**Locating the thickness of a film with (010) faces at which Cu2SiSeS2 (Imm2) reaches a target minimum direct gap**

Cu2SiSeS2 (Imm2): the thickness of a film with (010) faces is sought at which the minimum direct gap equals 0.391 eV within 0.006 eV. Runs use PBEsol in VASP 6.6.1. Runs are available only at 5.5, 11, 16.5 and 22 Å.

Run 1 at 5.5 Å yields 0.719 eV. Run one sat at the edge of the available settings and came out too high. With one side left to search, 11 Å is next. Result: 0.447 eV. The value moved toward the target without reaching it, so the next run goes further, to 22 Å. It gives 0.391 eV. The target is 0.391 eV, and this result is within tolerance. The search ends after three runs.